## Matching a target minimum direct gap within crystals that contain silver

The task is to find, among 12 crystals that contain silver, one with a minimum direct gap of 3.69 eV to within 0.07 eV. I run HSE06 in VASP for one candidate after another. From earlier calculations I already have the formation energy for every candidate:

| candidate | structure | formation energy (eV/atom) |
|---|---|---|
| AgBiS2 | R3m | -0.1677 |
| CuAgHgSiSe4 | I-4 | -0.3916 |
| Sc2AgAsSe2 | I-4m2 | -1.1469 |
| AlCd2AgTe4 | I-42m | -0.5427 |
| Al2Ag2TeSe3 | C2 | -0.6966 |
| In2Ag2TeSe3 | C2 | -0.5154 |
| Ag2MoO4 | spinel | -1.2165 |
| MgCuAgSiS4 | I-4 | -0.7871 |
| AgInTe2 | I-42d | -0.4178 |
| AlGaAg2S4 | I-4 | -0.7591 |
| AlAgS2 | P-4m2 | -0.8561 |
| AlGaAg2Se4 | I-4 | -0.6826 |

Earlier results for crystals that contain silver show that those with a higher formation energy mostly have a smaller value of minimum direct gap. I use this to choose the next candidate.

My first run is for Al2Ag2TeSe3, and the result is 2.18 eV.

Since this falls short, the next candidate should have a lower formation energy. I choose Ag2MoO4, at -1.2165 eV/atom, and get 3.65 eV.

With this crystal the search is complete after two runs.